We want to know at which pressure the minimum optical phonon frequency of Li2GaAu (F-43m) reaches 184.70 cm⁻¹, within 3.00 cm⁻¹. We answer this with r2SCAN calculations in the unnamed plane-wave code. Runs are available at 0, 5, 10 and 15 GPa and at no other settings.

At 0 GPa, the starting point, the calculation yields 129.16 cm⁻¹.

With the starting setting at the edge of what is available and its result below the target, the search can only proceed in one direction. It moves to 5 GPa, where the calculation returns 150.60 cm⁻¹.

Drawing a straight line through the last two points puts the target near 13.0 GPa. We run the closest available setting, 15 GPa, and obtain 183.02 cm⁻¹.

This is within the tolerance, so the search is complete.